### Identification of a crystal with a target defect formation energy among molybdenum vacancies

The aim was to find which of 11 molybdenum vacancies has a defect formation energy of 0.902 eV to within 0.080 eV. Candidates were calculated one after another with SevenNet at the SevenNet-0 level.

For each candidate, the maximum shift of a host atom obtained in earlier calculations is summarized in the table below.

```
candidate,crystal structure,defect,max. shift of a host atom (Å)
MoTe2,–,"Mo vacancy, sheet, cell of 35 atoms",0.19
MoSiC2,P3m1,"Mo vacancy (site 1 of 2), cell of 31 atoms",0.12
WMoN2,P3m1,"Mo vacancy (site 1 of 2), cell of 31 atoms",0.17
NbMoN2,P-6m2,"Mo vacancy, cell of 35 atoms",0.17
MoN,P6_3/mmc,"Mo vacancy (site 2 of 2), cell of 31 atoms",0.11
MoS2,–,"Mo vacancy, sheet, cell of 35 atoms",0.06
NbMo3As4,Pm,"Mo vacancy (site 1 of 3), −1% biaxial strain in the (001) plane, cell of 31 atoms",0.15
La2TiMoN4,P-6m2,"Mo vacancy, cell of 31 atoms",0.24
Nb3Mo5N8,Pmm2,"Mo vacancy (site 4 of 4), cell of 31 atoms",0.22
NbW3Mo3,R3m,"Mo vacancy (next to 3 Mo, 3 Nb and 2 W), cell of 27 atoms",0.16
PtIrMo6,Pm-3,"Mo vacancy, cell of 31 atoms",0.14
```

Earlier results for molybdenum vacancies show that those with a larger maximum shift of a host atom mostly have a lower defect formation energy. This trend was used to guide the choice of candidates.

1. A value of 2.299 eV was obtained for the first candidate, the Mo vacancy in NbW3Mo3.
2. A crystal with a larger maximum shift of a host atom was required, since the result was too high. For the Mo vacancy in Nb3Mo5N8, with 0.22 Å, the calculation yielded 0.859 eV.

With this value, the crystal sought was found, and no further candidates were examined.